Solving for pressure: the density of SiC (P6_3mc)

We look for the pressure that brings the density of SiC (P6_3mc) to 3.25 g/cm³ within 0.01 g/cm³, using LDA in the unnamed plane-wave code. Only -2, -1, 0, 0.9, 2.1, 4.5, 9, 15 and 30 GPa are available as settings for the runs.

We begin with 0 GPa. The result is 3.28 g/cm³. We know that pressure raises the density. With the current value too high, this points to −2 GPa, which yields 3.25 g/cm³. With this run the target 3.25 g/cm³ is met within the tolerance. The search is complete after two runs.